Tuning the strain normal to the plane of TiMo (Cmmm) by biaxial strain in the (001) plane

The question is at which biaxial strain in the (001) plane the strain normal to the plane of TiMo (Cmmm) reaches -0.7 %, within 0.2 %. Calculations with r2SCAN in GPAW answer it. Runs are available only at -1.5, -0.75, +0.75 and +1.5 %.

The first setting is -1.5 %. It gives 1.9 %. The last result was too high. The next setting was chosen on the side indicated by a known effect. That effect is that a crystal that is stretched in a plane usually gets thinner across it. With +0.75 %, the value is -0.8 %. The search finished after two runs. The last result is within the tolerance. By interpolation, the setting for exactly -0.7 % is about +0.667 %.